Here the goal is a density of 15.76 g/cm³, to within 0.20 g/cm³, and the candidates are 11 crystals of three elements. Using PBE in Quantum ESPRESSO, we calculate them one at a time. Each candidate's mean atomic mass is known in advance, as the table shows:

| candidate | structure | mean atomic mass (u) |
|---|---|---|
| Cu2ICl | Pmc2_1 | 72 |
| Zr5Bi3Sb | P6_3/mcm | 134 |
| Zr3Si3N8 | R3 | 34 |
| NaInO | half-Heusler | 51 |
| Ba3PbO | Pm-3m | 127 |
| Ta2VOs | Heusler | 151 |
| LaAlO3 | P3m1 | 43 |
| RbLaBi | I4/mmm | 144 |
| HfSi3O8 | C2 | 33 |
| Al2SbAs | P3m1 | 63 |
| ScCrO3 | R3c | 29 |

For crystals of three elements, earlier results show that mean atomic mass and density tend to rise together: a higher mean atomic mass mostly means a higher density. We use this to pick the next candidate.

1. Our first calculation, for ScCrO3, gives 4.48 g/cm³.
2. That is too low, so the next pick has a higher mean atomic mass: Ta2VOs, at 151 u. It gives 15.78 g/cm³.

With this result, the search is over: this is the crystal we wanted, found after two runs.